# Screening films that contain tin for a chosen surface energy

Our task is to find, among 12 films that contain tin, a crystal with a surface energy of 0.247 J/m², within 0.030 J/m². Each candidate is calculated in turn with LDA, using VASP 6.6.1. Before starting, we list the mean nearest-neighbour distance of each candidate, which is known from earlier calculations.

| candidate | crystal structure | film | mean nearest-neighbour distance (Å) |
|---|---|---|---|
| ZrHfNi2Sn2(11-20) | R3m | 8.5 Å | 2.509 |
| SnPbSb2(11-20) | R3m | 6.2 Å | 2.950 |
| ZnSnP2(110) | I-42d | 3.9 Å | 2.333 |
| Cu3Sn(100) | Pmmn | 8.4 Å | 2.561 |
| SnPbTe2(11-20) | R-3m | 6.7 Å | 3.065 |
| MgSn2Br6(10-10) | P-31m | 12.2 Å | 2.685 |
| TiSnO4(100) | I-4m2 | 7.6 Å | 1.903 |
| CuAuSn2(010) | Pnnm | 14.4 Å | 2.630 |
| HfSnS3(010) | Pnma | 5.5 Å | 2.435 |
| CoNiSiSn(110) | P4mm | 9.1 Å | 2.302 |
| Ni3Sn4(001) | C2/m | 5.0 Å | 2.506 |
| Li2AgSn(110) | Heusler | 6.7 Å | 2.668 |

Since earlier results for films that contain tin mostly pair a larger mean nearest-neighbour distance with a lower surface energy, we can use the mean nearest-neighbour distance to steer the search among these candidates.

Beginning with TiSnO4(100), we find a surface energy of 0.924 J/m². This is too high, so a crystal with a larger mean nearest-neighbour distance is chosen next: CoNiSiSn(110), with a mean nearest-neighbour distance of 2.302 Å. It gives 1.051 J/m². The rule of thumb fails for CoNiSiSn(110), whose result lies further from the target, and this reminds us that the mean nearest-neighbour distance is not the only influence. We carry on with the search. Since the result is too high, MgSn2Br6(10-10) comes next. Its mean nearest-neighbour distance of 2.685 Å is larger. The calculation gives 0.244 J/m². That falls within the tolerance, so the search ends here with this crystal after three runs.